Problem: which of the 9 crystals that contain gallium has a bulk modulus of 70 GPa, to within 3 GPa? The bulk modulus is calculated with PBE in VASP, one candidate at a time.

The following table lists the volume per atom for each candidate, taken from earlier calculations.

| candidate | structure | volume per atom (Å³) |
|---|---|---|
| GaNi3 | Cu3Au type | 11.52 |
| LiGa2Pd | Heusler | 14.84 |
| LiGa2Ru | Heusler | 13.96 |
| YGa3 | Cu3Au type | 19.63 |
| Ga3AsP2 | P3m1 | 21.77 |
| Ga2InN3 | Imm2 | 13.07 |
| Hf2AlGa | Cmmm | 18.62 |
| TiGaCu6 | P4/mmm | 13.00 |
| AlGa3Bi2P2 | Amm2 | 26.54 |

Earlier results suggest that, for crystals that contain gallium, a larger volume per atom usually comes with a lower bulk modulus, so we choose accordingly.

First, Hf2AlGa: 111 GPa. Too high. We therefore take Ga3AsP2, whose volume per atom is larger (21.77 Å³), and obtain 70 GPa. That is close enough to the target, so this crystal is the answer.